This search looks for the biaxial strain in the (001) plane that gives HfO2 (P2_1/c) a minimum direct gap of 4.191 eV, allowing 0.008 eV. All runs are done in VASP 6.6.1 with PBE. The settings at which a run can be performed are -1.5, -0.75, 0, +0.75 and +1.5 %, and no intermediate values are available.

The search starts at 0 %, which gives 4.102 eV. The value is too low. With a single run the direction is unknown, so a second run follows at +0.75 %, giving 4.070 eV. A straight line through the last two runs reaches the target at about -2.09 %. The nearest available setting is -1.5 %, which gives 4.187 eV. The result matches 4.191 eV within the tolerance. The search ends here.